At what biaxial strain in the (001) plane does the in-plane stress of CsPbCl3 (cubic perovskite) come to −0.3 GPa, within 0.1 GPa? Calculations with vdW-DF-C09 in SIESTA answer this. The available settings are limited to -1, -0.5, +0.5 and +1 %.

Starting at +1 %, the result is 0.7 GPa. Our current value is too high, and more stretching needs more tensile stress. The search therefore moves to −0.5 %, which gives −0.4 GPa.

The result falls within the tolerance, so the search is finished after two runs. If we interpolate between the runs, the value would be exactly −0.3 GPa at roughly −0.364 %.